For Ni3PdSi3Ge (Pm), runs with PBE in CP2K 2026.2 search for the pressure that brings the lattice parameter c to 5.80 Å, within 0.01 Å. At settings other than 0, 4, 8, 12 and 16 GPa, no runs can be done.

With 0 GPa as the starting point, the value is 5.86 Å. Next is 8 GPa, chosen because pressure usually shortens the lattice parameters and the value so far is too high. It gives 5.75 Å. From the last two results, a straight line suggests roughly 4.4 GPa. The nearest choice is 4 GPa, which gives 5.80 Å. The target of 5.80 Å is met within the tolerance, and the search is complete after three runs.